Calculations with PBEsol in the unnamed plane-wave code are used to find the strain along [1-100] under uniaxial stress at which Ti7CN6 (R-3m) has a volume per atom of 9.192 Å³, to within 0.009 Å³. No settings other than -3.6, -2.4, -1.2 and 0 % were considered in the runs.

The first calculation, at 0 %, results in 9.373 Å³. So far the value is too high. -1.2 % is tried next, since stretching a crystal usually gives it more volume. It gives 9.314 Å³. A straight line through the last two runs reaches the target at about -3.7 %. The nearest available setting, -3.6 %, gives 9.198 Å³. This is within the tolerance, and the search is ended.